From a set of 14 crystals of space group I-4m2, a crystal with a density of states near the Fermi level of 0.546 states/eV per atom, within 0.020 states/eV per atom, is to be found. For this, PBE calculations in the unnamed plane-wave code are carried out on one candidate after another.

The following table gives, for each candidate, the volume per atom taken from earlier calculations.

| candidate | volume per atom (Å³) |
|---|---|
| TiNbO4 | 12.56 |
| Si4Ge5Pb | 23.87 |
| TiTaO4 | 12.69 |
| ZrSi4Ge5 | 23.35 |
| HfSi4Ge5 | 23.28 |
| FeNiB2 | 8.02 |
| GaSn | 23.97 |
| LaGeSn | 27.81 |
| LaSiGe | 23.10 |
| GeAs2Te2S2 | 23.96 |
| FePdB2 | 9.23 |
| SiSn | 21.97 |
| BaCuRuAs2 | 21.59 |
| VRuN | 11.02 |

Among crystals of space group I-4m2, earlier results indicate that a larger volume per atom mostly goes with a lower density of states near the Fermi level. The search uses this as a guide.

1. The first crystal taken up is VRuN, and its density of states near the Fermi level is found to be 0.837 states/eV per atom.
2. The result lies above the target. Moving to a larger volume per atom, the next candidate is BaCuRuAs2 (21.59 Å³), which gives 0.732 states/eV per atom.
3. To bring the result down, a candidate with a larger volume per atom is needed. The next calculation is for LaGeSn, with a volume per atom of 27.81 Å³, and gives 0.446 states/eV per atom.
4. From the last two results, a straight line gives a volume per atom of about 25.64 Å³ as the estimate for the target. The candidate closest to it among those remaining is GaSn (23.97 Å³), for which the calculation gives 0.534 states/eV per atom.

This satisfies the tolerance, so the crystal is the one sought. The search required four runs in total.